Biaxial strain in the (010) plane as a control on the volume per atom of SnO2 (C222_1)

To determine the biaxial strain in the (010) plane that gives SnO2 (C222_1) a volume per atom of 23.103 Å³ (within 0.040 Å³), I performed calculations with PET-OMat-S in UPET 0.3.1. The available data are limited to the settings -1.5, -0.75, 0, +0.75 and +1.5 %.

At +1.5 %, the starting point, the result is 23.687 Å³. It is known that stretching a crystal usually gives it more volume. With the current value too high, this points me towards 0 %, where the result is 23.315 Å³. On a linear estimate from the last two runs, the target lies at about −0.85 %. The next run was therefore at −0.75 %, which is as close as the settings allow, and it gives 23.119 Å³. This lies within the tolerance of the target, so I end the search here, after three runs.